Search over share of Zn replaced by Mg for a target lattice parameter a in BaZnBO3F (P-6)

The question is at which share of Zn replaced by Mg the lattice parameter a of BaZnBO3F (P-6) reaches 5.125 Å, within 0.005 Å. Calculations with PBE in GPAW 26.7.0 answer it. Runs are available only at 0, 33.3, 66.7 and 100 %.

Starting at 66.7 %, the calculation gives 5.169 Å. The value exceeds the target. With only one run the direction is unclear. At 100 %, the second run gives 5.205 Å.

From a straight line through the last two runs, the target lies at about 26 %. At 33.3 %, the nearest setting, the result is 5.138 Å. The last change helped, but not enough. The next setting is 0 %. There the value is 5.111 Å. The result for 0 % lies on one side of 5.125 Å, and the result for 33.3 % lies on the other. No setting lies between 0 % and 33.3 %. Neither result is close enough. The nearer result belongs to 33.3 % and is 5.138 Å. A linear estimate for the target setting is about 17 %.